**Screening sheets that contain antimony for a target ionisation energy**

Aim: find among 8 sheets that contain antimony one whose ionisation energy is 5.105 eV, within 0.040 eV. Candidates are run one by one with HSE06+D3(BJ) in VASP. Before these calculations, all structures were relaxed with PBE+D3(BJ).

Earlier calculations give the following values of band gap for the candidates.

```json
[
  {"candidate": "Sb4Se3S3", "form": "2 layers", "band gap (eV)": 1.480},
  {"candidate": "BiSb3Te6", "form": "single layer", "band gap (eV)": 1.119},
  {"candidate": "Bi3SbTe6", "form": "single layer", "band gap (eV)": 1.342},
  {"candidate": "BiSbS3", "form": "2 layers", "band gap (eV)": 1.068},
  {"candidate": "BiSbBr6", "form": "single layer", "band gap (eV)": 3.299},
  {"candidate": "Sb2Te3", "form": "single layer", "band gap (eV)": 1.022},
  {"candidate": "Sb2Te2Se", "form": "single layer", "band gap (eV)": 0.986},
  {"candidate": "Sb2Se3", "form": "3 layers", "band gap (eV)": 0.340}
]
```

The choice is steered by earlier results for sheets that contain antimony, in which band gap and ionisation energy mostly rise together, a larger band gap going with a higher ionisation energy. The calculation for Bi3SbTe6, the first candidate, gives 5.580 eV. Since that is too high, Sb2Te3 is run next for its smaller band gap (1.022 eV). It gives 5.100 eV. That is the one. Two runs in all.